I search for the share of O replaced by S that brings the mean nearest-neighbour distance of MgZnCdO3 (Cmc2_1) to 2.03 Å ± 0.01 Å, calculating with PBE in VASP. I can run calculations only at the following settings: 0, 16.7, 66.7, 83.3 and 100 %.

Starting at 66.7 %, I get 2.25 Å.

That is too high, and one run does not show which way to go, so I try 100 %. It gives 2.43 Å.

Fitting a straight line to the last two runs, I expect the target near 26 %. The run at 16.7 %, the nearest option, gives 2.06 Å.

Since the last step helped but did not suffice, I go further, to 0 %, and obtain 2.03 Å.

This result lies within the tolerance of the target, and I stop after four runs.